Objective: find the share of Se replaced by Te at which the formation energy of Mo4Se3S5 (Pm) reaches -0.877 eV/atom within 0.010 eV/atom. Each run is a PET-MAD-S 1.6+D3(BJ) calculation in UPET 0.3.1. Runs are available only at the following settings: 0, 33.3, 66.7 and 100 %.

The initial calculation at 0 % yields -0.944 eV/atom. Run 1 was made at an extreme setting, and its result was too low. The search therefore continues on one side only, with 33.3 %. Result: -0.871 eV/atom. The search is terminated: the tolerance is satisfied after two runs. Interpolating between the calculated points, -0.877 eV/atom corresponds to a setting of about 30.6 %.